Question: which of these 12 crystals of space group C2 that contain sulfur reaches an effective electron mass of 0.335 mₑ, within 0.020 mₑ? We answer it with PBEsol in GPAW, one candidate per run. We already know the band gap of every candidate from earlier calculations:

| candidate | band gap (eV) |
|---|---|
| NaCuH2S2 | 2.4 |
| HfSnSe2S2 | 1.0 |
| HfTiSe2S2 | 1.3 |
| ZnHgSnSe2S2 | 0.8 |
| BeAg2SiS4 | 1.1 |
| Ga3InCd2S8 | 1.0 |
| Si2SnS6 | 1.4 |
| Ge2SnS6 | 1.4 |
| Ga2Cu2TeS3 | 0.5 |
| ZnCd2S3 | 1.2 |
| Li2In2Te3S | 1.4 |
| K6HS2Cl | 2.2 |

For crystals of space group C2 that contain sulfur, earlier results show that a larger band gap mostly goes with a larger effective electron mass. We use this to pick the next candidate.

Candidate 1 is ZnHgSnSe2S2. We get an effective electron mass of 0.126 mₑ.

The result is too low. Next comes a crystal with a larger band gap. We take BeAg2SiS4 (1.1 eV) and get 0.344 mₑ.

The search ends here, after two runs. This is the crystal we looked for.